**Adjusting the biaxial strain in the (001) plane to set the strain normal to the plane of ZnGaInTe4 (I-4)**

The question here is at which biaxial strain in the (001) plane the strain normal to the plane of ZnGaInTe4 (I-4) reaches −0.6 %, within 0.1 %. We answer it with PET-OMat-S calculations in UPET. Only the settings -3, -1.5, +1.5 and +3 % can be computed, and the search is restricted to these values.

The search begins at −3 %, with a result of 1.4 %. The result so far is too high, and a crystal that is stretched in a plane usually gets thinner across it. On that basis the search continues with +1.5 %, which returns −0.6 %. This is within the tolerance, so the search ends here.